This search goes through 12 crystals of three elements, calculating one band gap at a time with HSE06@PBE in GPAW, until one comes within 0.2 eV of 1.2 eV. For the structure relaxation, LDA was used, which is not the method behind the values shown here.

Here are the candidates with their mean atomic mass, which is known in advance.

| candidate | structure | mean atomic mass (u) |
|---|---|---|
| NaGaF4 | R-3m | 28.1 |
| NaNbO3 | P4/mbm | 32.8 |
| NaICl2 | R-3m | 55.2 |
| Ta3SbO10 | Pmm2 | 58.9 |
| K3NaS2 | Fd-3m | 34.1 |
| GaAlAs2 | P-4m2 | 61.6 |
| Si2GeO6 | C2 | 25.0 |
| Li7TaSe6 | R3 | 50.2 |
| Al2SbAs | R3m | 62.7 |
| AlGaO3 | R3c | 28.9 |
| InHO2 | Pmn2_1 | 37.0 |
| Ga2CdS4 | I-4 | 54.3 |

Among crystals of three elements, earlier results suggest that the band gap is mostly smaller when the mean atomic mass is higher. The search makes use of this trend.

1. First, we calculate NaNbO3. The result is 3.6 eV.
2. Too high. The next choice is Li7TaSe6, with a higher mean atomic mass of 50.2 u, and it yields 1.7 eV.
3. Drawing a straight line through the previous two points, the target should be near a mean atomic mass of 54.8 u. The nearest remaining candidate is NaICl2, at 55.2 u, which gives 3.1 eV.
4. The result for NaICl2 went the wrong way, despite the rule of thumb. The mean atomic mass alone does not settle the question, so we keep searching. Since the result is above the target, we look for a higher mean atomic mass. Al2SbAs, at 62.7 u, gives 1.2 eV.

The result for Al2SbAs is 1.2 eV, which meets the target. This ends the search.